The aim was to find which of 11 crystals of space group C2/m had a minimum direct gap of 1.345 eV, within 0.100 eV. The minimum direct gap was calculated for one candidate at a time with PBE in SIESTA 5.4.2.

Before the search, the formation energy of each candidate was already known from earlier calculations:

| candidate | formation energy (eV/atom) |
|---|---|
| ScAlO3 | −3.2927 |
| InCu7O4 | −0.3895 |
| Pb4TeS3 | −0.5614 |
| Y2O3 | −3.6330 |
| AlGaS3 | −0.8893 |
| Tl2BiSbTe4 | −0.2857 |
| Li2ScAsS4 | −1.2589 |
| Mg2Cd3O5 | −1.7219 |
| Li2ScSbS4 | −1.2993 |
| Na2CO3 | −1.7821 |
| Li2ScBiS4 | −1.3304 |

Candidates were chosen using a trend seen in earlier results for crystals of space group C2/m, where a higher formation energy mostly came with a smaller minimum direct gap.

1. The search began with Na2CO3, whose minimum direct gap came out as 3.931 eV.
2. Being too high, this pointed to a crystal with a higher formation energy. The choice was Tl2BiSbTe4, with −0.2857 eV/atom, and it gave 0.371 eV.
3. A linear estimate from the last two results placed the target near a formation energy of −0.6951 eV/atom. The closest remaining candidate was Pb4TeS3, at −0.5614 eV/atom, which gave 0.651 eV.
4. A straight line through the last two results put the target at a formation energy of about −1.2447 eV/atom. Of the crystals left, Li2ScAsS4 came nearest (−1.2589 eV/atom), and it gave 1.856 eV.
5. From the last two results, a straight line pointed to a formation energy of about −0.9631 eV/atom. The remaining crystal closest to this was AlGaS3, with −0.8893 eV/atom. Its result was 1.281 eV.

This crystal met the target of 1.345 eV and was therefore the one sought.